## Picking a crystal by surface energy from films with (10-10) faces

Aim: find which of 11 films with (10-10) faces reaches a surface energy of 1.161 J/m², give or take 0.060 J/m². Method PBEsol, program VASP, one crystal at a time. The mean nearest-neighbour distance of every candidate is known from earlier calculations. I list them here.

| candidate | crystal structure | film | mean nearest-neighbour distance (Å) |
|---|---|---|---|
| MgTe(10-10) | wurtzite | 7.9 Å | 2.72 |
| Mg5In(10-10) | P-62m | 4.8 Å | 3.10 |
| Cs2ScCoBr6(10-10) | P-3m1 | 6.6 Å | 2.79 |
| AlCu(10-10) | R-3m | 6.4 Å | 2.49 |
| ZrMoP(10-10) | P-62m | 17.9 Å | 2.55 |
| MnBi(10-10) | NiAs type | 3.7 Å | 2.75 |
| PtTe(10-10) | NiAs type | 7.3 Å | 2.74 |
| MgAl2AgAu2(10-10) | P-3m1 | 3.9 Å | 2.59 |
| Ag(10-10) | hcp | 7.4 Å | 2.81 |
| CoAg(10-10) | R-3m | 3.9 Å | 2.45 |
| Pt2Si(10-10) | P-62m | 11.2 Å | 2.40 |

Earlier results for films with (10-10) faces show that those with a larger mean nearest-neighbour distance mostly have a lower surface energy. I use this to choose the next candidate.

I start with Ag(10-10): 1.029 J/m². Below target, so I go to Cs2ScCoBr6(10-10), with a smaller mean nearest-neighbour distance of 2.79 Å, and get 0.103 J/m². Against the rule of thumb, Cs2ScCoBr6(10-10) takes me further from the target. The mean nearest-neighbour distance alone does not decide it, and I go on. Since the value is too low, I pick AlCu(10-10), whose mean nearest-neighbour distance is smaller at 2.49 Å. Result: 1.139 J/m². It matches 1.161 J/m² within the tolerance, so this is the crystal I wanted.